Target: a mean nearest-neighbour distance of 2.6297 Å for Sn2SeS3 (Cm), within 0.0020 Å. The biaxial strain in the (100) plane is varied in PBE+D3(BJ) runs with VASP 6.6.1. The only available settings are -1.2, 0, +1.2 and +2.4 %.

The first run, at 0 %, gives 2.6062 Å. The current result is too low. This points to +1.2 %, because stretching a crystal usually moves its atoms apart, and the run at +1.2 % gives 2.6182 Å.

A straight line through the last two runs reaches the target at about +2.4 %. The nearest available setting, +2.4 %, gives 2.6295 Å. That is close enough to the target of 2.6297 Å, and the search stops after three runs.

The runs described above are listed below in the order they were made.

```
strain (%)  mean nearest-neighbour distance (Å)
0                                        2.6062
1.2                                      2.6182
2.4                                      2.6295
```